Search among 14 crystals of space group P4/mmm that contain oxygen for a transverse speed of sound of 3.5 km/s (tolerance 0.1 km/s). Each candidate run separately, MACE-MPA-0 in MACE 0.3.16. Mean atomic mass of each candidate, already known:

| candidate | mean atomic mass (u) |
|---|---|
| SrAl2SnO6 | 35.63 |
| NaInO | 51.27 |
| Ba2ZrTaO6 | 64.28 |
| BaEuO2 | 80.32 |
| Zn2SO | 44.70 |
| BaZrSeO2 | 67.90 |
| Sr2NbRuO6 | 46.52 |
| Ba3ZrPb2O9 | 70.77 |
| Rb2TaNbO6 | 54.08 |
| Ba3ZrNb2O9 | 55.53 |
| KLaZr2O6 | 45.64 |
| LiYHf2O6 | 54.88 |
| MgTiAl2O6 | 22.21 |
| CaHfAl2O6 | 36.85 |

The choice of candidates relies on earlier results for crystals of space group P4/mmm that contain oxygen, in which a higher mean atomic mass has mostly come with a lower transverse speed of sound.

Began with Rb2TaNbO6, which gives 4.1 km/s.

Above target. The next candidate, Ba2ZrTaO6, has a higher mean atomic mass of 64.28 u and returns 3.3 km/s.

Below target, so lower mean atomic mass next: Ba3ZrNb2O9, mean atomic mass 55.53 u, gives 3.5 km/s.

This is the crystal sought. Search closed.